**Screening crystals that contain sodium for a target effective electron mass**

This section searches 13 crystals that contain sodium for one with an effective electron mass of 0.152 mₑ, within 0.010 mₑ, calculating one candidate at a time with PBE in FLEUR MaX-R8.1. With PBEsol, the crystal structures had been relaxed prior to the calculations reported here.

For each candidate, earlier calculations provide the band gap:

| candidate | band gap (eV) |
|---|---|
| Na2TaNbO6 (Fm-3m) | 2.0 |
| KNaHCl (I-4m2) | 3.8 |
| NaCrSe2 (R-3m) | 0.9 |
| CsKNaAlH6 (F-43m) | 2.3 |
| Na2Al3AgO6 (C2/m) | 2.2 |
| NaCl (rock salt) | 5.2 |
| Na3LiH4 (Pm-3m) | 3.6 |
| Cs2NaF3 (P-3m1) | 5.6 |
| Na2ScInO4 (P-3m1) | 1.3 |
| NaSbTe2 (P3m1) | 0.4 |
| Cs2NaI3 (P-3m1) | 3.7 |
| NaLi3O2 (Pn-3m) | 3.9 |
| BaNa2S2 (P-3m1) | 3.1 |

Among crystals that contain sodium, a larger band gap has mostly gone with a larger effective electron mass in earlier results, and the search uses this as a guide.

The search begins with KNaHCl, which gives 0.824 mₑ. For NaSbTe2, chosen for its smaller band gap of 0.4 eV after a result that was too high, the calculation gives 0.159 mₑ. That is close enough to 0.152 mₑ, so the search stops after two runs.